### Finding the biaxial strain in its plane at which GeSnSe4 (single layer) reaches the wanted film height

Using PBE in CP2K 2026.2, we search for the biaxial strain in its plane at which the film height of GeSnSe4 (single layer) equals 3.129 Å within 0.005 Å. The available settings are limited to -2.4, -1.2, 0, +1.2 and +2.4 %.

The first run, at 0 %, gives 3.155 Å. This is too high, and one run does not show which way to go, so a second run follows at +1.2 %. It gives 3.128 Å. This is close enough to the target, and the search ends after two runs. Exactly 3.129 Å would follow at about +1.16 %, interpolating between the runs.